# Finding the pressure that sets the volume per atom of NiCu (R-3m)

The aim is to find the pressure at which NiCu (R-3m) has a volume per atom of 11.073 Å³ within 0.010 Å³, using MACE-MPA-0 calculations in MACE 0.3.16. Runs are available only at 0, 1.5, 3 and 4.5 GPa.

A first calculation at 0 GPa yields 11.367 Å³. Because pressure lowers the volume per atom, a value that is too high calls for a move toward 1.5 GPa. That run gives 11.262 Å³. The last two results, joined by a straight line, point to about 4.2 GPa. We run the nearest available setting, 4.5 GPa, and obtain 11.070 Å³. The search is complete after three runs, since this value is within the tolerance.

The runs described above are summarized below in chronological order.

| pressure (GPa) | volume per atom (Å³) |
|---|---|
| 0 | 11.367 |
| 1.5 | 11.262 |
| 4.5 | 11.070 |